### A search among crystals that contain rubidium for a given band gap: progress report

The question is which of 12 crystals that contain rubidium has a band gap of 7.5 eV, within 0.2 eV. We calculate the band gap with optB88-vdW in VASP 6.6.1, one candidate at a time. Before these calculations, the structures had already been relaxed with PBEsol.

Below is the mean atomic mass of each candidate, which is available before any of the new calculations.

| candidate | structure | mean atomic mass (u) |
|---|---|---|
| Rb2K3Cl5 | C2/m | 46.55 |
| RbBF4 | Cmcm | 28.71 |
| RbPbI2Br | P4/mmm | 125.27 |
| Rb2Ge2I3Br3 | Cm | 93.66 |
| RbNaSeO4 | P-3m1 | 35.92 |
| CsRbTiF6 | P3m1 | 42.25 |
| CsRbZrF6 | P3m1 | 47.07 |
| CsRbSnF6 | P3m1 | 50.12 |
| CsRbHfF6 | P3m1 | 56.76 |
| Rb2PdCl4 | P4/mmm | 59.88 |
| RbKPb2I6 | P4/mmm | 130.04 |
| RbAgB2F8 | Amm2 | 30.58 |

A useful guide comes from earlier results for crystals that contain rubidium: where the mean atomic mass is higher, the band gap is mostly smaller.

1. We started with RbKPb2I6, which gives 1.3 eV.
2. Too low. We therefore moved to a lower mean atomic mass and took CsRbTiF6, with 42.25 u. It yields 4.9 eV.
3. That is too low, so the next candidate should have a lower mean atomic mass. We chose RbBF4, whose mean atomic mass is 28.71 u, and it gives 7.5 eV.

The result lies close enough to 7.5 eV, which makes this crystal the one we wanted. The search ended after three runs.